At which biaxial strain in the (100) plane does the density of Ni3Pt5 (Cmm2) come to 17.70 g/cm³, within 0.03 g/cm³? This was determined from MEAM calculations in LAMMPS. Calculations can be carried out at -1, 0, +1 and +2 % only.

The first run, at 0 %, gives 17.54 g/cm³.

The value so far is too low. Since stretching a crystal usually lowers its density, the next run uses -1 %, which gives 17.70 g/cm³. With this, the tolerance is satisfied and the search was stopped.